Biaxial strain in the (111) plane as a control on the band gap of AlSb (zinc blende)

The task is to find the biaxial strain in the (111) plane at which the band gap of AlSb (zinc blende) reaches 0.8 eV, within 0.1 eV, using G0W0@PBE calculations in ABINIT. Before these calculations, all structures were relaxed with PBEsol. The available settings were limited to 0, +1.5, +3 and +4.5 %.

The first run, at +1.5 %, gives 1.5 eV.

A second run at 0 % is needed, because the value is too high and one point alone does not show the direction. It gives 1.7 eV.

Moving the wrong way, the value drifted from the target, so the search turns to +3 %, which gives 1.1 eV.

Linear estimation from the last two runs gives about +4.5 %. At +4.5 %, the closest setting available, the result is 0.8 eV.

That result lies close enough to 0.8 eV, so no further run is needed.